The aim was to find the pressure at which the density of FeCo (CsCl type) reached 9.189 g/cm³, within 0.008 g/cm³. Calculations with LDA in VASP 6.6.1 were used to answer this. The set of settings at which runs could be made was restricted to 0, 1.5, 3 and 4.5 GPa.

The first run, at 0 GPa, gave 9.036 g/cm³. At this point the result was too low. It is known that pressure raises the density. The search therefore moved to 1.5 GPa, which gave 9.090 g/cm³. A linear estimate from the last two runs put the target at about 4.2 GPa, so the next run was made at the nearest available setting, 4.5 GPa. It gave 9.192 g/cm³. This was within the tolerance of the target, and the search ended after three runs.